Using PBEsol in VASP, we search for the pressure at which the density of TaNbTl2S5O (Pmmm) equals 6.935 g/cm³ within 0.010 g/cm³. Only the settings 0, 1, 2 and 3 GPa are available for runs.

The first run, at 0 GPa, gives 6.864 g/cm³. The value so far is too low. Since pressure raises the density, the next run used 2 GPa, which gave 7.000 g/cm³. A straight line through the last two runs reaches the target at about 1.0 GPa. The nearest available setting, 1 GPa, gives 6.933 g/cm³. That lies within tolerance of the target of 6.935 g/cm³. The search ends after three runs.

The runs described above are collected below in the order they were carried out.

```
pressure (GPa)  density (g/cm³)
0                         6.864
2                         7.000
1                         6.933
```